I wanted to find the biaxial strain in the (10-10) plane at which Cr2CN (P-6m2) had a volume per atom of 8.036 Å³, to within 0.020 Å³, and ran PET-OMat-S calculations in UPET 0.3.1 to find it. I was limited to runs at -1.2, 0, +1.2 and +2.4 %, so no intermediate settings were tried.

My first run was at 0 %. It gave 8.175 Å³. The result so far was too high, and stretching a crystal usually gives it more volume. That pointed to −1.2 % as the next setting, which gave 8.045 Å³. With that run inside the tolerance, the search was complete after two runs.